## Searching among crystals with the antifluorite structure for a target maximum zone-centre phonon frequency without LO shift

The task is to find which of 11 crystals with the antifluorite structure has a maximum zone-centre phonon frequency without LO shift of 302.7 cm⁻¹, within 7.0 cm⁻¹. The maximum zone-centre phonon frequency without LO shift is calculated one candidate at a time with MACE-MPA-0 in MACE 0.3.16. For each candidate, the mean atomic mass is already known, as listed below.

```json
[
  {"candidate": "Ir2N", "mean atomic mass (u)": 132.8},
  {"candidate": "V2Co", "mean atomic mass (u)": 53.6},
  {"candidate": "Ag2O", "mean atomic mass (u)": 77.2},
  {"candidate": "Be2Sn", "mean atomic mass (u)": 45.6},
  {"candidate": "Al2Ni", "mean atomic mass (u)": 37.6},
  {"candidate": "Hg2Sn", "mean atomic mass (u)": 173.3},
  {"candidate": "V2Ni", "mean atomic mass (u)": 53.5},
  {"candidate": "Mg2Ge", "mean atomic mass (u)": 40.4},
  {"candidate": "Ir2Sb", "mean atomic mass (u)": 168.7},
  {"candidate": "Mg2Bi", "mean atomic mass (u)": 85.9},
  {"candidate": "Ca2Sn", "mean atomic mass (u)": 66.3}
]
```

A helpful pattern from earlier work on crystals with the antifluorite structure is that those with a higher mean atomic mass mostly have a lower maximum zone-centre phonon frequency without LO shift. We can use that to decide which candidate to try. Starting with Hg2Sn, the calculated maximum zone-centre phonon frequency without LO shift is 59.1 cm⁻¹. That is too low, so the next candidate should have a lower mean atomic mass: Al2Ni, with a mean atomic mass of 37.6 u. It gives 302.1 cm⁻¹. That does it: Al2Ni gives 302.1 cm⁻¹, within range of 302.7 cm⁻¹, after two runs in total.